**Search for the pressure at which Na3SbS4 (I-43m) reaches a given lattice parameter a**

Task: find the pressure at which the lattice parameter a of Na3SbS4 (I-43m) reaches 7.1163 Å, within 0.0080 Å. Each run calculates the lattice parameter a with r2SCAN in VASP. Each run must use one of the following settings: 0, 0.5, 1 and 2 GPa.

Run 1 at 0 GPa: 7.1646 Å. The current value is too high. Since pressure usually shortens the lattice parameters, the next run uses 0.5 GPa, which gives 7.1157 Å. This is within the tolerance, so the search ends. Interpolation between the runs puts an exact 7.1163 Å at about 0.494 GPa.